# A screen of crystals of space group Fdd2 for a chosen density

The task is to find, among 12 crystals of space group Fdd2, a crystal with a density of 7.178 g/cm³, within 0.200 g/cm³. Each candidate is calculated in turn with PBEsol in VASP 6.6.1. Here are the candidates together with their known mean atomic mass.

| candidate | mean atomic mass (u) |
|---|---|
| V2Te2O9 | 38.54 |
| MoSiGe | 65.55 |
| HfP2S6 | 48.09 |
| Ca2Pd2Ge | 73.13 |
| TiAlSi | 34.31 |
| As2O3 | 39.57 |
| Ta2Te2O9 | 58.55 |
| NaLiH4N2 | 7.75 |
| Nb2Te2O9 | 45.00 |
| Au2O3 | 88.39 |
| AlGaRu | 65.92 |
| Au2GeS3 | 93.79 |

In earlier results for crystals of space group Fdd2, mean atomic mass and density mostly rise together: a higher mean atomic mass tends to mean a higher density.

Our first calculation is for As2O3, and it gives a density of 3.702 g/cm³.

That is too low, so the next candidate should have a higher mean atomic mass: AlGaRu, with 65.92 u. It gives 7.984 g/cm³.

Drawing a straight line through the two latest results suggests a mean atomic mass of about 60.96 u. The closest remaining candidate is Ta2Te2O9 (58.55 u), which gives 7.030 g/cm³.

With this result within the tolerance, we have found our crystal after three runs in total.